We look for the strain along [1-100] under uniaxial stress at which AlGaInSb3 (P3m1) has a volume per atom of 31.03 Å³. A difference of 0.02 Å³ is allowed. The runs use PBEsol in VASP 6.6.1. The choice is limited to 0, +0.75, +1.5 and +2.25 %. A run at a setting in between is not possible.

Our first calculation is at 0 %. It yields 30.81 Å³. From physics we know that stretching a crystal usually gives it more volume. The current value is too low, so we move to +0.75 %. The result is 30.91 Å³.

The linear estimate from the last two runs is about +1.65 %. The closest setting we can use is +1.5 %. There the result is 31.02 Å³. This is close enough to 31.03 Å³. The search ends after three runs.